Target: density of HgSnPb2 (Cm) equal to 11.27 g/cm³, tolerance 0.06 g/cm³. Variable: pressure. Method: r2SCAN. Program: the unnamed code. Runs are available only at the following settings: 0, 1.5, 3, 4.5 and 6 GPa.

First run: setting 0 GPa, result 10.62 g/cm³.
The current result is too low. It is known that pressure raises the density. Accordingly, 1.5 GPa is chosen next. Result: 10.96 g/cm³.
A straight line through the two most recent results crosses the target at approximately 2.9 GPa. Calculated at 3 GPa: 11.28 g/cm³.
This meets the target within the tolerance, which concludes the search.

Summary of all runs, in the order carried out:

| pressure (GPa) | density (g/cm³) |
|---|---|
| 0 | 10.62 |
| 1.5 | 10.96 |
| 3 | 11.28 |